Here we search for the biaxial strain in the (001) plane that gives ZrHf3N2 (Amm2) a volume per atom of 14.85 Å³, to within 0.03 Å³. The calculations are done with PET-OMAD-S, using UPET 0.3.1. We cannot choose any setting we like here. The only ones we can run are -3, -2, -1 and 0 %.

The search starts at 0 %, where the result is 15.25 Å³. At this point the result is too high. Here a basic fact helps us: stretching a crystal usually gives it more volume. Following it, we choose -2 % for the next run and obtain 14.83 Å³. That result lies within the tolerance, and we can stop here. The search took two runs.